We look for the biaxial strain in the (0001) plane at which WMo3C4 (P6_3/mmc) has a strain normal to the plane of -0.591 %. A deviation of up to 0.100 % is accepted. Each run is a PET-OMAD-S calculation with UPET. Only the settings -2.4, -1.2, +1.2 and +2.4 % are available for runs.

We start at -1.2 %. The result is 0.654 %. The search stands at a value that is too high. It is known that a crystal that is stretched in a plane usually gets thinner across it. Following that, the next setting is +1.2 %. It gives -0.634 %. This value is close enough to the target of -0.591 %. The search took two runs.